### Searching crystals that contain hafnium for a given Young's modulus

We are looking among 10 crystals that contain hafnium for one with a Young's modulus of 216.5 GPa, give or take 7.0 GPa. Each candidate is calculated separately with SevenNet-l3i5+D3(BJ) in SevenNet. Earlier calculations provide the formation energy for every candidate, listed in the following table.

| candidate | structure | formation energy (eV/atom) |
|---|---|---|
| Ba2Hf7S16 | R-3 | -1.7521 |
| ZrHfO4 | P2_1/c | -3.4590 |
| MgHfTiO5 | C2/m | -3.1849 |
| HfSi2PbN4O2 | P1 | -1.1583 |
| Hf2SnSe4S2 | Cm | -1.0940 |
| Hf2NiPtGe2 | P-4m2 | -0.8683 |
| HfSn3Se6S2 | P3m1 | -0.6727 |
| Ba2Hf7Se16 | R-3 | -1.3720 |
| Sr2HfTiO6 | P4mm | -3.3369 |
| Ba3Hf2SnO9 | P-3m1 | -3.1066 |

We can use what is known for crystals that contain hafnium. In earlier results, those with a higher formation energy mostly had a lower Young's modulus, so that is how we pick.

We start with Hf2NiPtGe2: 127.6 GPa. Since that is too low, we choose Ba2Hf7Se16, with a lower formation energy of -1.3720 eV/atom, and obtain 65.6 GPa. Ba2Hf7Se16 broke the pattern and moved away from the target. Formation energy is only a guide, and we continue the search. Since that is too low, we choose ZrHfO4, with a lower formation energy of -3.4590 eV/atom, and obtain 236.1 GPa. Drawing a line through the last two points, the target sits near a formation energy of -3.2191 eV/atom. MgHfTiO5 comes closest with -3.1849 eV/atom and gives 165.9 GPa. Fit a straight line to the last two results and the target falls at a formation energy of roughly -3.3825 eV/atom. We take Sr2HfTiO6, with -3.3369 eV/atom, and get 215.4 GPa. So Sr2HfTiO6 does it: 215.4 GPa, reached in five runs.